For TaVO5 (Pm) I wanted the pressure at which the change in volume per atom reaches −3.20 %, within 0.30 %. I searched for it with PET-OMat-S calculations in UPET. The settings are limited to 1.5, 3, 4.5 and 6 GPa, so any run has to use one of them.

The search began at 1.5 GPa, with a result of −1.37 %. Starting from the extreme setting gave a result above the target, so there was only one direction left to go. I moved to 4.5 GPa, and the result was −4.96 %. Drawing a straight line through the last two results, I expected the target near 3.0 GPa. The closest setting I could use was 3 GPa, which gave −3.23 %. Since this lies within the tolerance, no further runs were needed. The search took three runs in total.